Which pressure gives Li2NbBiSe6 (R-3) a volume per atom of 21.424 Å³, within 0.100 Å³? Runs with PBEsol in GPAW are carried out until this is settled. Calculations can be carried out only at the following settings: 0, 1.5, 3 and 6 GPa.

The first run, at 0 GPa, gives 22.217 Å³. The value obtained so far is too high. Since pressure lowers the volume per atom, the next run uses 3 GPa, which gives 20.825 Å³.

A linear estimate from the last two runs places the target near 1.7 GPa. We therefore run at 1.5 GPa, the closest setting available, and obtain 21.404 Å³. Since this is within the tolerance, the search is complete.